Matching a target maximum zone-centre phonon frequency without LO shift within a set of crystals of space group P3m1

Which of 14 crystals of space group P3m1 has a maximum zone-centre phonon frequency without LO shift of 704.69 cm⁻¹ (tolerance 20.00 cm⁻¹)? Candidates are evaluated sequentially with PET-MAD-S 1.6 in UPET 0.3.1.

The bulk modulus of the candidates, known from previous calculations, is listed below.

| candidate | bulk modulus (GPa) |
|---|---|
| Si5SnC6 | 196 |
| InBP2 | 89 |
| Ga2InSbP2 | 59 |
| Al3As2P | 71 |
| GeSnPb2C2 | 66 |
| Ca2AsCl | 36 |
| Ti2MoCN2 | 269 |
| Al3Ga3AsP5 | 78 |
| Mg3Hg3Te4Se2 | 41 |
| ScAl4InN6 | 179 |
| MgCu7Se2S6 | 83 |
| Ga2In4Sb3As3 | 49 |
| Ge2Pb9C | 36 |
| LiCuIBr | 30 |

Earlier results for crystals of space group P3m1 show that a higher bulk modulus mostly accompanies a higher maximum zone-centre phonon frequency without LO shift. This trend guides the choice of candidates.

1. The search starts with Al3Ga3AsP5: 470.20 cm⁻¹.
2. The result is too low. Next is a crystal with a higher bulk modulus: ScAl4InN6, with 179 GPa. It gives 840.57 cm⁻¹.
3. This is above the target, so the next candidate has a lower bulk modulus: InBP2, with a bulk modulus of 89 GPa. It gives 707.52 cm⁻¹.

This is the crystal that was sought, and the search ends.